Target: a density of 3.66 g/cm³ (tolerance 0.08 g/cm³) for Hf3SnO8 (P3m1), to be reached by adjusting the share of Hf replaced by Ti. Method PBEsol, code VASP 6.6.1. Only the settings 0, 33.3, 66.7 and 100 % are available for runs.

A first calculation at 100 % yields 2.13 g/cm³. Because the first run sat at the edge of the range and its value was too low, the search can only move in one direction. 66.7 % is next and yields 2.70 g/cm³. A linear estimate from the last two runs puts the target near 11 %. The next run is at 0 %, the closest setting available, and gives 3.66 g/cm³. This is within the tolerance, and the search ends after three runs.